# The density of NbMoAs4 (Cm) as a function of strain along [010] under uniaxial stress

We search for the strain along [010] under uniaxial stress that brings the density of NbMoAs4 (Cm) to 7.782 g/cm³ within 0.007 g/cm³, using PBEsol in SIESTA. Runs are available at -1.2, 0, +1.2 and +2.4 % and at no other setting.

At 0 %, the first calculation yields 7.734 g/cm³. With the value too low, the study turns to the side that the physics favours, because stretching a crystal usually lowers its density. It runs -1.2 % and obtains 7.782 g/cm³. That meets the target of 7.782 g/cm³ within the tolerance, and the search stops after two runs.